We search 11 crystals that contain silicon for a band gap of 0.94 eV. The tolerance is 0.09 eV. Candidates are calculated one at a time with LDA in GPAW 26.7.0. Before these calculations, all structures had been relaxed with r2SCAN.

The candidates and their known mean atomic mass:

| candidate | structure | mean atomic mass (u) |
|---|---|---|
| SiGeSn2O8 | I-4 | 39 |
| SrHfSi3O9 | P-6c2 | 35 |
| ZnAg2SiO4 | Pc | 47 |
| CoPdPt2Si4 | Pm | 83 |
| NbSiC2 | P6_3mc | 36 |
| Y2AlSi2 | Immm | 52 |
| Co2RuSi6 | P-3m1 | 43 |
| Si2Ge3SnN8 | Pm | 36 |
| TiSiC2 | P6_3mc | 25 |
| Co3PdSi3Ge | R3 | 55 |
| ZrSiC2 | R3m | 36 |

For crystals that contain silicon, mean atomic mass and band gap tend to move in opposite directions. A higher mean atomic mass mostly means a smaller band gap. This trend steers the search.

Starting with NbSiC2, we obtain 0.00 eV. The last result is too low. So the next candidate has a lower mean atomic mass: TiSiC2, at 25 u. It gives 0.97 eV. The target was 0.94 eV. This crystal meets it, so the search stops here.